This search asks which of 16 crystals that contain gallium has a maximum zone-centre phonon frequency without LO shift of 204 cm⁻¹, within 20 cm⁻¹. We calculate the maximum zone-centre phonon frequency without LO shift with MACE-MPA-0 in MACE, one candidate at a time.

Earlier calculations supply these values of the bulk modulus for the candidates:

| candidate | structure | bulk modulus (GPa) |
|---|---|---|
| Mg3AlGaO6 | R3m | 147.8 |
| Ga3In2As5 | Imm2 | 55.9 |
| EuGaRu2As | I4mm | 94.5 |
| Mg3GaInO6 | R3m | 129.7 |
| GaP | wurtzite | 81.0 |
| Al2Ga2Cu7 | P-6m2 | 110.6 |
| GaB6P7 | R3m | 130.6 |
| GaIn3As4 | P-43m | 54.2 |
| Ga2AsP | P-4m2 | 76.1 |
| GaTlTeSe | C2 | 13.6 |
| Ga2CuAgO4 | P-6m2 | 133.8 |
| AlGaTlP3 | P3m1 | 77.6 |
| GaP | R-3m | 84.3 |
| ZnGaAu | half-Heusler | 70.8 |
| MgAlGa3CdO8 | R3m | 159.2 |
| TbZn2Ga | Heusler | 56.1 |

For crystals that contain gallium, earlier results link a higher bulk modulus to a higher maximum zone-centre phonon frequency without LO shift in most cases, and the choice of the next candidate follows this trend.

The first candidate is Ga2CuAgO4, with a maximum zone-centre phonon frequency without LO shift of 660 cm⁻¹. That is too high, so the next candidate has a lower bulk modulus: Ga3In2As5, at 55.9 GPa. It gives 239 cm⁻¹. From a straight line through the last two points, the target lies at a bulk modulus near 49.4 GPa. The nearest remaining crystal, GaIn3As4 at 54.2 GPa, returns 221 cm⁻¹. That matches the target of 204 cm⁻¹ within the tolerance, and the search ends after three runs.